**NbN (NiAs type): density as a function of biaxial strain in the (0001) plane**

Which biaxial strain in the (0001) plane gives NbN (NiAs type) a density of 8.66 g/cm³? The tolerance is 0.04 g/cm³. Runs with PET-MAD-S 1.6 in UPET settle this. Runs are available only at the following settings: -2.4, -1.2, 0, +1.2 and +2.4 %.

A first calculation at 0 % yields 8.28 g/cm³. The result up to now is too low. The relevant fact is that stretching a crystal usually lowers its density. This points toward -1.2 %. At -1.2 % the value is 8.47 g/cm³.

A linear estimate from the last two runs puts the target near -2.4 %. The run is made at -2.4 %, the closest setting. The result is 8.66 g/cm³. This is close enough to the target. No further runs are needed.